# Worked solution: a target density among crystals of space group Pm

Problem: which of 11 crystals of space group Pm has a density of 9.8 g/cm³, within 0.3 g/cm³? I calculate the density with PBEsol in VASP 6.6.1, one candidate at a time.

I use the known mean atomic mass of the candidates, given in the following table.

\begin{tabular}{lr}
\hline
candidate & mean atomic mass (u) \\
\hline
Si6GeSn4C & 61 \\
Hf2Ni2Si3Ge & 79 \\
NiIr3Si3Ge & 99 \\
YAl2Ga4InN8 & 41 \\
TaNb2VC2N2 & 59 \\
Cu5Au3Sn8 & 116 \\
ZrPt3Si3Ge & 104 \\
GaIn5Sb3P3 & 92 \\
Pd6Pt2Si7Ge & 81 \\
AlInPBr & 63 \\
CoPt3Si3Ge & 100 \\
\hline
\end{tabular}

Earlier results for crystals of space group Pm show that those with a higher mean atomic mass mostly have a higher density. I use this to choose the next candidate.

I start with Pd6Pt2Si7Ge, whose density comes out as 9.1 g/cm³.

Too low. I move to a higher mean atomic mass and choose GaIn5Sb3P3 (92 u), which gives 5.3 g/cm³.

The value for GaIn5Sb3P3 moved the wrong way. The mean atomic mass is clearly not the only thing that counts, and I continue. Since that falls short, I pick Cu5Au3Sn8, with the higher mean atomic mass of 116 u. Its result is 9.7 g/cm³.

The result is within the tolerance, so this is the crystal I wanted.